For SrHfMn2Ga10 (Pmmm), the biaxial strain in the (001) plane is varied until the volume per atom is 17.024 Å³ within 0.040 Å³. Each run is an LDA calculation in GPAW. The settings open to us are limited to -1.2, 0, +1.2 and +2.4 %.

First run at +1.2 % gives 16.765 Å³.

Current result too low, and stretching a crystal usually gives it more volume, so the search moves to +2.4 %. Result: 17.035 Å³. Close enough to 17.024 Å³, and the search stops here.